Setting the pressure to obtain a given lattice parameter b for ZrW2Mo (P2/m)

To find where the lattice parameter b of ZrW2Mo (P2/m) equals 4.529 Å within 0.006 Å, we vary the pressure and calculate each setting with PBE in GPAW. We compute this quantity only at 0, 5, 10 and 20 GPa.

The first run, at 0 GPa, gives 4.589 Å. Because pressure usually shortens the lattice parameters and the present value is too high, we choose 10 GPa as the next setting. It gives 4.530 Å. With this value inside the tolerance around the target of 4.529 Å, the search concludes.